We look for the share of Se replaced by Te at which NbWSe2S2 (single layer) has a lattice parameter a of 3.292 Å, within 0.006 Å, using PBEsol in VASP. The set of possible settings is limited to 0, 25, 50, 75 and 100 %.

Our first run is at 50 %. It yields 3.341 Å.

The value is above the target. Since one run gives no direction, we try 0 % next, which gives 3.295 Å.

This result is close enough to 3.292 Å, so we stop here.